### Target volume per atom of BaCuPbO4 (I4mm): scan over biaxial strain in the (100) plane

The question was at which biaxial strain in the (100) plane the volume per atom of BaCuPbO4 (I4mm) would come to 14.12 Å³, with a tolerance of 0.02 Å³. Calculations with PET-MAD-S 1.6 in UPET 0.3.1 were used to answer it. Runs could be carried out only at 0, +0.75, +1.5 and +2.25 %.

We started at 0 %, which gave 14.02 Å³. The value at that point was too low. Since stretching a crystal usually gives it more volume, the next run used +1.5 %, which gave 14.27 Å³. From the last two runs, a linear estimate placed the target near +0.60 %. We used the closest available setting, +0.75 %, and obtained 14.13 Å³. That result was close enough to 14.12 Å³, so the search stopped after three runs.